At what biaxial strain in the (0001) plane does the volume per atom of Cu4Pt (R-3m) reach 12.490 Å³, within 0.010 Å³? Calculations with PBEsol in VASP answer this question. Runs are possible at 0, +0.5, +1 and +1.5 % and at no other setting.

The search starts at 0 %, where the value is 12.350 Å³. At this stage the value is too low. Because stretching a crystal usually gives it more volume, the search moves to +1 %. The result is 12.496 Å³. With this result the target is met within the tolerance. In total the search took two runs. By interpolation, a value of precisely 12.490 Å³ corresponds to about +0.959 %.